At which biaxial strain in the (001) plane does the density of Ba2CuO3 (Immm) come to 6.34 g/cm³, within 0.01 g/cm³? Calculations with r2SCAN, carried out in VASP, are used to answer this. The settings for which runs can be made are limited to -2.4, -1.6, -0.8 and 0 %. Values between or beyond these cannot be calculated.

The first run, at 0 %, gives 6.28 g/cm³. With the value too low, the choice of the next setting follows from physics: stretching a crystal usually lowers its density. The run at -1.6 % gives 6.40 g/cm³. The straight line through the two most recent results meets the target at roughly -0.80 %. At -0.8 %, the nearest setting available, the result is 6.34 g/cm³. This lies within the tolerance of the target value, and no further runs are needed.